Aim: a crystal among 13 crystals of three elements with a volume per atom of 20.57 Å³, within 0.60 Å³. Method: PBEsol in VASP, one candidate at a time.

For every candidate I already have the mean atomic mass:

| candidate | structure | mean atomic mass (u) |
|---|---|---|
| NbHg2Sb3 | P2_1 | 143.2 |
| Ge2Sb2Te5 | P-3m1 | 114.1 |
| Mg4H7F | Imm2 | 10.3 |
| Ca3PbO | Pm-3m | 68.7 |
| Ga4AsP3 | Cm | 55.8 |
| KSi2Sb3 | Cmmm | 76.8 |
| BeCd2O3 | P-3m1 | 47.0 |
| KMgF3 | P4/mmm | 24.1 |
| RuCO3 | R-3c | 32.2 |
| Nb4GaSe8 | F-43m | 82.5 |
| Ga3AlN4 | P1 | 36.5 |
| TiTaTe4 | P-3m1 | 123.2 |
| Y2Ti2O7 | Fd-3m | 35.0 |

For crystals of three elements, earlier results show the mean atomic mass and the volume per atom mostly rising together: a higher mean atomic mass, a larger volume per atom. I choose the candidates with this in mind. I start with RuCO3. Its volume per atom comes out as 8.99 Å³. Since the result falls short of the target, I choose Ge2Sb2Te5, with a higher mean atomic mass of 114.1 u. It yields 28.96 Å³. Linear estimate from the last two results: the target at a mean atomic mass near 79.7 u. The closest remaining candidate is Nb4GaSe8, with 82.5 u, and it yields 21.41 Å³. I estimate with a straight line through the last two results that the target lies at a mean atomic mass of about 79.0 u. The nearest remaining candidate, KSi2Sb3 (76.8 u), gives 25.81 Å³. The result for KSi2Sb3 moved away from the target, against the rule of thumb. The mean atomic mass is clearly not all that counts. I continue the search. Since the result exceeds the target, I choose Ga4AsP3, with a lower mean atomic mass of 55.8 u. It yields 20.95 Å³. This crystal is the one I was looking for, so the search ends here.